**Finding the strain along [111] under uniaxial stress that gives TaZn2 (cubic Laves) a specified volume per atom**

For TaZn2 (cubic Laves), the strain along [111] under uniaxial stress is sought at which the volume per atom equals 14.83 Å³ within a tolerance of 0.01 Å³. The calculations are done with PBE in GPAW 26.7.0. Only the settings -1, -0.5, 0, +0.5 and +1 % are available for the runs.

The search begins at -0.5 %, where the result is 14.86 Å³. The result so far is too high, and since stretching a crystal usually gives it more volume, the setting -1 % is the appropriate next step. It gives 14.83 Å³. This result is acceptable within the tolerance, which ends the search.